Selecting, from crystals of space group Pnnm, a crystal of given minimum optical phonon frequency

Which of 10 crystals of space group Pnnm has a minimum optical phonon frequency of 19.60 cm⁻¹, within a tolerance of 4.00 cm⁻¹? To answer this, the minimum optical phonon frequency of individual candidates is calculated in turn with WC in SIESTA 5.4.2.

The mean nearest-neighbour distance of each candidate is known from earlier calculations and is listed in the following table.

| candidate | mean nearest-neighbour distance (Å) |
|---|---|
| FeSe2 | 2.3503 |
| NiCuSn2 | 2.5626 |
| InSe | 2.6777 |
| CuAgSn2 | 2.6816 |
| InTe | 2.9356 |
| InS | 2.5466 |
| FeTe2 | 2.5437 |
| RuAs2 | 2.4492 |
| CoCuSn2 | 2.5498 |
| CuPdSn2 | 2.6636 |

Among crystals of space group Pnnm, a larger mean nearest-neighbour distance has generally been found to accompany a lower minimum optical phonon frequency in earlier results. The selection of candidates is guided accordingly. The search begins with InSe, for which the calculation gives 33.68 cm⁻¹. To lower the result, a candidate with a larger mean nearest-neighbour distance is selected, namely CuAgSn2 (2.6816 Å). It yields 18.42 cm⁻¹. The deviation from the target lies within the tolerance. This crystal is accordingly the one sought, found after two runs.